### A target band gap among crystals that contain carbon

The aim is a band gap of 1.1 eV, within 0.1 eV, among 12 crystals that contain carbon. Each candidate gets its own PBE+D3 calculation in SIESTA. Known mean nearest-neighbour distances of the candidates, taken from earlier calculations:

```
candidate    structure  mean nearest-neighbour distance (Å)
Li4Se6CO          P31m                                2.212
CaCdC2O6           R-3                                1.512
SiC        zinc blende                                1.900
CaCO3             R-3c                                1.517
SnC        zinc blende                                2.211
Li4CS6O           P31m                                2.051
SiC                R3m                                1.897
SrMg2CO           P3m1                                2.334
LiBC          P6_3/mmc                                1.845
LiC               Immm                                1.737
CuH4C5SN3         P2_1                                1.257
CdCO3             R-3c                                1.507
```

Earlier results for crystals that contain carbon show that those with a larger mean nearest-neighbour distance mostly have a smaller band gap. This guides the choice among the candidates.

The search starts with LiC, whose band gap comes out at 3.1 eV. The result lies above the target, so the search moves to a larger mean nearest-neighbour distance. Li4Se6CO, at 2.212 Å, gives 0.0 eV. A linear estimate from the last two results places the target near a mean nearest-neighbour distance of 2.043 Å. The closest remaining candidate is Li4CS6O (2.051 Å), which gives 0.0 eV. The result lies below the target, so the search moves to a smaller mean nearest-neighbour distance. LiBC, at 1.845 Å, gives 0.9 eV. No crystal found for the target of 1.1 eV. According to the guiding rule and the results collected, a suitable crystal would have its mean nearest-neighbour distance somewhere from 1.737 Å to 1.845 Å. None of the remaining untried candidates has a mean nearest-neighbour distance in that window. Closest was LiBC, at 0.9 eV.